**Crystals that contain ruthenium: selection by net spin moment per atom**

Which of 8 crystals that contain ruthenium has a net spin moment per atom of 0.589 μB, within 0.020 μB? Candidates are run in turn with PBE in VASP 6.6.1. Table of densities of states near the Fermi level for all candidates, taken from earlier calculations:

```
candidate   structure  DOS within 0.2 eV of the Fermi level (states/eV per atom)
CaZrRuPbO6      F-43m                                                      0.269
ScRuBi2O6          R3                                                      0.473
Co2NiRu3       P4/mmm                                                      1.546
CoPdPtRu         Pmmm                                                      1.461
Co2AgRu          P3m1                                                      0.970
Cu2Ru3          P-3m1                                                      1.442
Al2CoCuRu2       Cmmm                                                      0.815
CoRu2       CdI2 type                                                      1.478
```

Earlier results for crystals that contain ruthenium show that those with a higher density of states near the Fermi level mostly have a larger net spin moment per atom. This guides the choice of candidates.

The search begins with CoRu2, for which the result is 0.415 μB. This is too low, so a crystal with a higher density of states near the Fermi level is next: Co2NiRu3, with 1.546 states/eV per atom. It gives 0.596 μB. The search ends here with this crystal. Total: two runs.